At which pressure does the density of InN (rock salt) come to 8.645 g/cm³, within 0.030 g/cm³? Calculations with PBEsol in VASP answer this. You may choose from 0, 3, 6 and 12 GPa, and no other settings are possible.

A first calculation at 12 GPa yields 9.024 g/cm³.

So far the result is too high, and it is known that pressure raises the density. The search therefore continues with 6 GPa and obtains 8.781 g/cm³.

Taking a straight line through the last two points, the target falls at about 2.6 GPa. Running at the nearest setting, 3 GPa, gives 8.649 g/cm³.

Since this is within the tolerance, no further runs are needed. In total the search took three runs.